Goal: find the share of As replaced by P at which the volume per atom of In2BAs3 (Imm2) is 21.20 Å³, give or take 0.10 Å³. The calculations are done with PET-OMAD-S in UPET. Only a fixed set of settings is available for runs, namely 0, 16.7, 50, 83.3 and 100 %.

We start at 16.7 % and get 22.03 Å³. That is too high, and from one run we cannot tell which way to go, so the second run is at 50 %. It gives 21.17 Å³. The target of 21.20 Å³ is met within the tolerance, and the search ends here. Interpolating between the runs, we would expect exactly 21.20 Å³ at about 48.8 %.